We look for the thickness of a film with (100) faces at which the electron affinity of AgIO4 (I-42m) reaches 5.959 eV within 0.020 eV, and answer this with RPBE calculations in GPAW 26.7.0. Before these calculations, the crystal structures are relaxed with PBEsol. Only the settings 5.2, 7.8, 10.4 and 13 Å are open to calculation.

At 7.8 Å, the first run yields 5.912 eV. This lies below the target, and a single run does not show which way to go, so we make a second run at 13 Å, which gives 6.120 eV. The target lies between the results at 7.8 Å and 13 Å, so we try 10.4 Å, which lies between them, and obtain 5.959 eV. The result meets the target within the tolerance, and the search stops after three runs.